## Which of the crystals that contain nickel has the required formation energy

Exercise: which of 13 crystals that contain nickel has a formation energy of -1.09 eV/atom, within 0.02 eV/atom? The formation energy is calculated one candidate at a time with optB88-vdW in SIESTA 5.4.2.

Each candidate's mean atomic mass, known in advance, is given below.

```
candidate    structure  mean atomic mass (u)
CoNiPt2             Cm                126.95
Ni3Sn2Bi2         C2/m                118.78
InNi2         P6_3/mmc                 77.40
CoNiPd2             Cm                 82.62
Ni2SnBi          P-3m1                111.27
Ni2Pd4Sn3         Amm2                 99.91
Ni3RuSi8         Pm-3m                 41.82
Ti2NiCN2          P3m1                 32.41
In4Ni3Sn          P4mm                 94.26
Ni2PdSn        Heusler                 85.63
Ni2GeP           P-6m2                 55.25
Ni3Pt2MoSi6       P4mm                 69.22
Ni3Sn2Sb2         C2/m                 93.86
```

Among crystals that contain nickel, a higher mean atomic mass mostly goes with a higher formation energy, according to earlier results. The search uses this rule. The first run concerns Ni3Pt2MoSi6 and gives -0.33 eV/atom. The result exceeds the target. We therefore choose Ti2NiCN2, whose mean atomic mass is lower (32.41 u), and obtain -1.08 eV/atom. Since this agrees with the target -1.09 eV/atom, the crystal sought has been found.